Which of 11 crystals that contain tellurium has a bulk modulus of 60 GPa, within 1 GPa? The bulk modulus is calculated for one candidate at a time with PBE in SIESTA 5.4.2. The table below lists the volume per atom of the candidates, as obtained in earlier calculations.

```
candidate   structure  volume per atom (Å³)
Na2Te        P6_3/mmc                  28.2
Cd4TeSe3        P-43m                  31.8
Zn4TeSeS2        P3m1                  23.1
Ti4TeSe3        P-6m2                  18.6
MgCd2HgTe4         Cm                  35.5
Cd4Te3Se        P-43m                  35.1
ZnCd2Te3        I-4m2                  34.4
MgCd2Te3        I-4m2                  35.9
Ga2HgTe4          I-4                  33.9
MgZnCd2Te4         Cm                  33.7
CdHg2Te2S        Imm2                  33.2
```

For crystals that contain tellurium, earlier results indicate that the bulk modulus is mostly lower when the volume per atom is larger. The search makes use of this. For Na2Te, the first candidate, the bulk modulus comes out as 23 GPa. Since the result is too low, the next candidate should have a smaller volume per atom. We choose Ti4TeSe3, with 18.6 Å³, and obtain 106 GPa. A linear estimate from the last two results places the target near a volume per atom of 23.9 Å³. The closest remaining candidate is Zn4TeSeS2 (23.1 Å³), which yields 60 GPa. This crystal matches the target of 60 GPa within the tolerance and is the one that was looked for.